Candidates from crystals of four elements for a required bulk modulus

Aim: among 11 crystals of four elements, find one with a bulk modulus of 87.77 GPa (tolerance 3.00 GPa). Each candidate is calculated in turn with PBEsol, using the unnamed code. Table of volumes per atom for the candidates, taken from earlier calculations:

```
candidate,structure,volume per atom (Å³)
LiIn2AgS4,I-4,23.1
LiAgB2S4,I-4,15.1
BaAl2AuGe,I4mm,21.8
CdHgSeS,Pmm2,26.7
Ba2ScSbO6,P4/mmm,13.8
Ca3MgC4N8,R-3m,13.3
VTl2CS,P-6m2,19.4
Ga2InAsP2,Cc,22.5
Al6Sb3As2P,Pm,25.4
Sc4Pd3PtSb4,P-43m,20.8
ZnAlNO,Pca2_1,11.0
```

For crystals of four elements, a larger volume per atom has mostly gone with a lower bulk modulus in earlier results. This guides the choice here. The first crystal calculated is LiIn2AgS4, giving 48.68 GPa. That is below the target. Moved to a smaller volume per atom with VTl2CS, at 19.4 Å³. Result: 80.03 GPa. Result below target. Next candidate LiAgB2S4, whose volume per atom of 15.1 Å³ is smaller. It gives 88.69 GPa. This is the crystal sought (target 87.77 GPa). Search stopped after three runs.